Which of these 14 crystals that contain titanium has a formation energy of -0.8569 eV/atom, within 0.1000 eV/atom? We find out by calculating one candidate after another with r2SCAN in the unnamed code.

Known mean nearest-neighbour distances of the candidates, from earlier calculations:

| candidate | mean nearest-neighbour distance (Å) |
|---|---|
| Ti4BN3 (Pm-3m) | 2.1447 |
| Ti4NiPt3Si8 (Pm) | 2.4246 |
| Ti3CN2 (I4/mmm) | 2.1157 |
| TiSi2SnO8 (Cmmm) | 1.8256 |
| TiNb3 (P4/mmm) | 2.8373 |
| TiWO4 (Pmn2_1) | 1.9374 |
| Zr2Ti3MoN6 (Cm) | 2.1231 |
| TiMoC2 (P-3m1) | 2.2024 |
| Ti3W (P4/mmm) | 2.7485 |
| TiRuCN (P3m1) | 2.0215 |
| ZrTi3Ge2 (I4mm) | 2.6975 |
| TiNb3Ru5Mo (Pm) | 2.6128 |
| Ti8Mo4CN3 (P-3m1) | 2.2793 |
| SrZrTi2O6 (P4/mmm) | 2.0676 |

Among crystals that contain titanium, a larger mean nearest-neighbour distance has mostly gone with a higher formation energy in earlier results, so the search uses that.

Zr2Ti3MoN6 first. Its formation energy is -1.6386 eV/atom.

Too low. So next a crystal with a larger mean nearest-neighbour distance: Ti4NiPt3Si8, whose mean nearest-neighbour distance is 2.4246 Å. It gives -0.4936 eV/atom.

A linear estimate puts the required mean nearest-neighbour distance at about 2.3289 Å. Among the remaining crystals Ti8Mo4CN3, at 2.2793 Å, is nearest. Its result is -0.8131 eV/atom.

So Ti8Mo4CN3 is the answer, with -0.8131 eV/atom. We needed three runs.